# Finding the pressure that gives ScAgF4 (P4/mmm) its desired band gap

At which pressure does the band gap of ScAgF4 (P4/mmm) reach 3.63 eV, within 0.01 eV? Calculations with r2SCANh in VASP are used to answer this question. Relaxation of the crystal structures preceded these calculations and was carried out with PBEsol. Calculations are available only at the following settings: 0, 4, 8 and 16 GPa.

The search begins at 0 GPa, where the result is 3.91 eV. With the extreme setting of the first run giving too high a result, every remaining candidate lay on a single side of it. Of these, 8 GPa was tried next, and the calculation returned 3.74 eV.

A straight line through the previous two results meets the target at approximately 13.2 GPa. Running at the nearest available setting, 16 GPa, gives 3.63 eV. With this result inside the tolerance, the search is complete after three runs.